The search looks for the pressure that brings the mean nearest-neighbour distance of Zr2HfTiO8 (Cm) to 2.0062 Å within 0.0020 Å, using PBE calculations in VASP. Calculations can be run at 0, 4, 8 and 12 GPa and at no other settings.

The first run, at 0 GPa, gives 2.0201 Å. The current value is too high. Since pressure usually brings the atoms closer together, the next run uses 4 GPa, which gives 2.0067 Å. With this result inside the tolerance, the search for 2.0062 Å is complete.